At which pressure does the density of ZnCdSi (P-6m2) reach 6.58 g/cm³, within 0.05 g/cm³? Calculations with PBE in VASP 6.6.1 answer this. The available settings are limited to 0, 4, 8 and 12 GPa.

Starting at 4 GPa gives a value of 6.24 g/cm³.

So far the value was too low. The next setting, 12 GPa, lies on the side indicated by the fact that pressure raises the density. Its result was 6.81 g/cm³.

By a straight line through the two latest values, the target lies at about 8.8 GPa. At 8 GPa, the nearest setting, the result is 6.55 g/cm³.

This is within the tolerance. The search ends after three runs.